Which of 8 crystals that contain lead has a mean nearest-neighbour distance of 1.927 Å, within 0.020 Å? Runs with PET-MAD-S 1.6+D3(BJ) in UPET test one candidate at a time.

Each candidate's mean atomic mass is already available:

```
candidate,structure,mean atomic mass (u)
HfPbN2,P3m1,103
SrTi2PbO6,I-42m,49
ZnSiPbSe4,I-4,88
MgPbSe2,P3m1,97
HfTiPb2O6,Fm-3m,74
ZrTiPb2O6,Imm2,65
SiPbCS,R3m,70
SiSn2PbO8,Cmmm,50
```

The choice uses a trend seen before in crystals that contain lead. Crystals of this kind with a higher mean atomic mass mostly have a larger mean nearest-neighbour distance. First candidate: ZrTiPb2O6. Its mean nearest-neighbour distance comes out at 2.029 Å. Above the target. Next candidate: SiSn2PbO8, with a lower mean atomic mass of 50 u. Result: 1.919 Å. This is the crystal we were looking for. No further candidate is needed.